The question is which of 12 crystals of three elements has a band gap of 4.037 eV, within 0.100 eV. The band gap is calculated with PBE+D3(BJ) in SIESTA 5.4.2, one candidate at a time. The calculations rest on structures relaxed earlier with PBEsol.

Each candidate comes with a known mean atomic mass, listed here.

```
candidate  structure  mean atomic mass (u)
Li8SnO6          R-3                    18
ZnSiO3          Ibam                    28
Ga2AsP          P3m1                    61
MgHg7O8         P3m1                    97
MgAl2S4       spinel                    30
RbGeCl3       P2_1/m                    53
Hg5Se2S3         R3m                   126
Mg3Zn5O8        P3m1                    33
AlBP2            R3m                    25
Bi2SeO2       I4/mmm                   106
GaInN2          P3m1                    53
Si4SnC5          R3m                    29
```

Earlier results for crystals of three elements show that those with a higher mean atomic mass mostly have a smaller band gap, and this guides the choice of candidates.

Ga2AsP comes first and gives 1.023 eV. With the result below the target, the search moves to a lower mean atomic mass and takes Li8SnO6 (18 u), which gives 4.017 eV. The search therefore ends here, with this crystal as the one sought.